FeNi (P4/mmm) and its surface energy: a scan of thickness of a film with (110) faces

Runs with CHGNet 0.3.0 in the chgnet package are used to determine the thickness of a film with (110) faces at which FeNi (P4/mmm) has a surface energy of 1.361 J/m², within 0.002 J/m². Results can only be obtained for 5.3, 7.1, 8.9 and 10.7 Å.

The initial calculation, at 7.1 Å, returns 1.374 J/m².

The result exceeds the target, and a second point is needed to see which way to go. At 8.9 Å the value is 1.360 J/m². As this is within the tolerance around the target, the search ends.